# Locating a target lattice parameter b for In2O3 (C2/m) by varying the share of In replaced by Sc

The question is at which share of In replaced by Sc the lattice parameter b of In2O3 (C2/m) reaches 3.1777 Å, to within 0.0030 Å. Calculations with the unnamed code at the PBEsol level are used to answer it. Calculations are, however, available only at 0, 33.3, 66.7, 83.3 and 100 %, so the answer must be drawn from these settings alone.

A first calculation at 83.3 % produces 3.1866 Å.

This is too high, and a single run does not show in which direction to proceed, so a second run is made at 100 %. It gives 3.1785 Å. This falls within the tolerance, and the search concludes after two runs.